### Tuning the density of AlBN2 (P3m1) through the pressure

For AlBN2 (P3m1), the pressure is varied until the density reaches 3.429 g/cm³ within 0.005 g/cm³, with each run calculated by LDA in VASP. The choice is limited to 0, 2, 4 and 8 GPa, because runs were possible only at these settings.

The search begins at 4 GPa, and the result there is 3.443 g/cm³.

Up to this point the value was too high. It is known that pressure raises the density, so the search moved to 0 GPa and obtained 3.393 g/cm³.

A straight line through the last two runs reaches the target at about 2.9 GPa. The nearest available setting is 2 GPa, which gives 3.418 g/cm³.

Both 2 GPa and 4 GPa miss the target of 3.429 g/cm³, one from above and one from below, and no setting lies between them. The closer one is 2 GPa, which gave 3.418 g/cm³. Drawing a straight line between the two results gives about 2.9 GPa for the target.